The Fermi velocity of Ti (P6/mmm) as a function of strain along [0001] under uniaxial stress

This section follows a search for the strain along [0001] under uniaxial stress at which the Fermi velocity of Ti (P6/mmm) equals 2.37 ×10⁵ m/s within 0.01 ×10⁵ m/s, using HSEsol in the unnamed plane-wave code. It is worth keeping in mind that the runs are limited to a fixed set of settings, namely -1.5, -0.75, 0, +0.75 and +1.5 %.

The first run, at 0 %, gives 2.23 ×10⁵ m/s. That is too low, and a single run does not show which way to move, so a second run follows at -0.75 %. It gives 2.17 ×10⁵ m/s. The linear estimate from the last two runs is about +1.75 %. The nearest available setting is +1.5 %, and there the value is 2.37 ×10⁵ m/s. This is within the tolerance of the target, so the search ends here.